Search for a target mean nearest-neighbour distance among crystals that contain silicon

Which of 12 crystals that contain silicon has a mean nearest-neighbour distance of 2.328 Å, within 0.009 Å? To answer this, the mean nearest-neighbour distance is calculated for one candidate at a time with PET-OMat-S in UPET.

Listed below is the mean atomic mass of each candidate, known before the search.

```
candidate       structure  mean atomic mass (u)
MnAg2Si           Heusler                  74.7
Co3Pd2RuSi3          Amm2                  63.9
Lu2NiSi3            P-6m2                  82.1
LaCo2Si              R-3m                  71.2
Si4Ge4Sn3Pb            Cm                  80.5
Mn4RhIr3Si4            Pm                  84.3
CoNi2RuSi8           P4mm                  41.8
PdWSi        half-Heusler                 106.1
TiCo4Ni3Si4            Pm                  47.7
V2Si2O7             Fd-3m                  24.5
GdOs2Si2           I4/mmm                 118.8
HfTi2Si2           I4/mmm                  66.1
```

Among crystals that contain silicon, a higher mean atomic mass has mostly gone with a larger mean nearest-neighbour distance in earlier results. The choice of candidate follows this.

For the first candidate, PdWSi, the mean nearest-neighbour distance comes out as 2.557 Å. The value is above the target. Moving to a lower mean atomic mass, the search turns to Si4Ge4Sn3Pb (80.5 u), which gives 2.499 Å. This is too high, so a crystal with a lower mean atomic mass comes next: Co3Pd2RuSi3, whose mean atomic mass is 63.9 u. It gives 2.333 Å. The result matches the target of 2.328 Å within the tolerance, so this is the crystal that was looked for.